Using VASP with r2SCAN+D3(BJ), the formation energy is calculated for one candidate at a time, to find which of 12 crystals that contain tungsten has a value of −1.0962 eV/atom, within 0.0300 eV/atom.

For each candidate, the mean nearest-neighbour distance has been calculated before, and the values are given in the table below.

```
candidate,structure,mean nearest-neighbour distance (Å)
VW3Se8,Imm2,2.510
TaWSe4,P-3m1,2.561
Hf2W2SeS7,Pm,2.452
WMoSe3S,P2_1/m,2.463
HfWSeS3,P3m1,2.496
W3TeSe2S3,Cm,2.472
W3MoTe4Se4,Cm,2.593
W3MoTe6S2,Pm,2.588
NbWMo2S8,Pmm2,2.409
NbWS4,P-6m2,2.436
HfWSe4,Cm,2.571
WSnSe2S2,P-6m2,2.561
```

Previous results for crystals that contain tungsten indicate that the formation energy is mostly higher where the mean nearest-neighbour distance is larger. This relation guided the search.

For the first candidate, HfWSe4, the calculated formation energy is −0.8812 eV/atom.

The result lies above the target, so VW3Se8 is tried next, as its mean nearest-neighbour distance is smaller (2.510 Å). It gives −0.6481 eV/atom.

With VW3Se8, the value moved away from the target instead of closer, which shows that the mean nearest-neighbour distance does not decide everything. The search therefore continues. Since the result is above the target, a crystal with a smaller mean nearest-neighbour distance is chosen next. This is NbWS4, whose mean nearest-neighbour distance is 2.436 Å, and it gives −1.1077 eV/atom.

Since this lies within the tolerance, this crystal is the one being searched for.